Problem: find the thickness of a film with (001) faces for which the band gap of MgO (rock salt) equals 3.72 eV within a tolerance of 0.01 eV. Calculations use PBE+D3(BJ) in VASP 6.6.1. Consider only 6.3, 8.4, 10.5 and 12.6 Å, since runs at any other setting are not possible here.

The run at 8.4 Å returns 3.64 eV. The result falls short of the target. With only one run the direction is unknown, so we calculate at 12.6 Å as well and obtain 3.72 eV. The target is met at 12.6 Å, where the calculation gives 3.72 eV. This required two runs.